Selection of a crystal of prescribed band gap from crystals of space group R3m

Which of 10 crystals of space group R3m has a band gap of 2.880 eV (tolerance 0.100 eV)? Candidates are evaluated sequentially with r2SCAN+D3(BJ)-ATM in the unnamed code. Crystal structures were relaxed beforehand with r2SCAN. For guidance, the already known mean atomic mass of the candidates is tabulated below.

\begin{tabular}{lr}
\hline
candidate & mean atomic mass (u) \\
\hline
ZrHf2SiO8 & 50.36 \\
Al3Ga4Sb7 & 86.58 \\
Hf2CO & 96.25 \\
Cd3Hg2Se2S3 & 99.25 \\
Zn5Cd2S7 & 55.44 \\
ZrHf2GeO8 & 54.07 \\
ZrHf2SnO8 & 57.91 \\
Zn5Cd2Se7 & 78.89 \\
Hf2PC & 99.99 \\
Al2In3As5 & 77.30 \\
\hline
\end{tabular}

Candidates are ordered using a trend found earlier for crystals of space group R3m, in which a higher mean atomic mass mostly goes with a smaller band gap.

Initial candidate: Al3Ga4Sb7, with 0.737 eV. The value falls short of the target. ZrHf2GeO8, whose mean atomic mass is lower at 54.07 u, is calculated next. It gives 2.806 eV. With this result, the crystal matching the target of 2.880 eV is found.